This report tracks a search for the biaxial strain in the (001) plane that brings the mean nearest-neighbour distance of Ta4NbN5 (Amm2) to 2.2339 Å within 0.0020 Å, using PBE in VASP. Runs are possible only at -3, -2, -1 and 0 %.

Run 1 at −1 % gives 2.2193 Å. So far the result is too low, and stretching a crystal usually moves its atoms apart. The search therefore moves to 0 %, giving 2.2329 Å. The result meets the target of 2.2339 Å within tolerance, and the search is complete.